On the choice of strain along [001] under uniaxial stress for a specified mean nearest-neighbour distance in Ge2N2O (Cmc2_1)

Calculations with PET-OMat-S, carried out in UPET, are used to find the strain along [001] under uniaxial stress at which Ge2N2O (Cmc2_1) has a mean nearest-neighbour distance of 1.8099 Å, to within 0.0004 Å. At settings other than -1.2, 0, +1.2 and +2.4 %, no runs could be done.

The first run, at 0 %, gives 1.8043 Å. The current result is too low, and stretching a crystal usually moves its atoms apart. This fixes the side on which the next setting is chosen. At +1.2 % the calculation gives 1.8081 Å. The change was in the right direction but insufficient, so the setting is moved further to +2.4 %. This gives 1.8101 Å. This lies within the tolerance, and the search ends after three runs.